For SiO2 (C222_1), the question is which biaxial strain in the (010) plane brings the density to 2.13 g/cm³, within 0.01 g/cm³. This is answered by calculations with r2SCAN in VASP 6.6.1. Runs are limited to 0, +0.8, +1.6 and +2.4 %, and no intermediate settings are available.

The first run, at 0 %, gives 2.23 g/cm³. Physically, stretching a crystal usually lowers its density. As the value so far is too high, the next run was made with +1.6 %, which yields 2.16 g/cm³. From the last two runs, a linear estimate puts the target at roughly +2.29 %. The run at +2.4 %, the nearest available setting, gives 2.13 g/cm³. This agrees with the target of 2.13 g/cm³ within the tolerance, and the search ends after three runs.